# Tuning the uniaxial stress of Be2CdHgS4 (P3m1) by strain along [0001] under uniaxial stress

The aim is to find the strain along [0001] under uniaxial stress at which the uniaxial stress of Be2CdHgS4 (P3m1) reaches -0.86 GPa, within 0.20 GPa. This is determined from PBE+rVV10L calculations in VASP. The available settings are limited to -1.5, -0.75, +0.75 and +1.5 %.

Starting at +0.75 %, the result is 0.97 GPa. The next run uses -0.75 % and gives -0.97 GPa. It was chosen because the value so far is too high and more stretching needs more tensile stress. This meets the target: at -0.75 %, the result is -0.97 GPa, after two runs in total.